The question is at which biaxial strain in the (0001) plane the maximum zone-centre phonon frequency without LO shift of VC (WC type) reaches 587.3 cm⁻¹, within 4.0 cm⁻¹. Calculations with PBEsol in VASP answer it. Runs are available only at the following settings: -2, -1, 0, +1 and +2 %.

Starting at 0 % gives a value of 542.9 cm⁻¹. The target is higher. With one run only, the way to go is unclear. The next run is at -2 %. It gives 590.0 cm⁻¹. This lies within the tolerance, and the search ends. A value of exactly 587.3 cm⁻¹ is expected near -1.89 %, by interpolation between the runs.